**Finding the strain along [111] under uniaxial stress that gives TiCo3 (Cu3Au type) a target volume per atom**

We want the volume per atom of TiCo3 (Cu3Au type) to come to 11.516 Å³, give or take 0.010 Å³, and we look for the strain along [111] under uniaxial stress that does this. Each run is a PET-OMat-S calculation in UPET. Keep in mind that runs are possible only at -1.5, -0.75, 0, +0.75 and +1.5 %.

The starting run at 0 % comes out at 11.410 Å³. At this point the value is too low. Recall that stretching a crystal usually gives it more volume. Following this, we move to +0.75 %, which gives 11.464 Å³. Drawing a straight line through the last two points, we expect the target at about +1.47 %. At +1.5 %, the nearest setting we can use, the result is 11.519 Å³. Since this lies within the tolerance, we stop here.

The table below lists every run described above, in the order in which it was made.

<table>
<tr><th>strain (%)</th><th>volume per atom (Å³)</th></tr>
<tr><td>0</td><td>11.410</td></tr>
<tr><td>0.75</td><td>11.464</td></tr>
<tr><td>1.5</td><td>11.519</td></tr>
</table>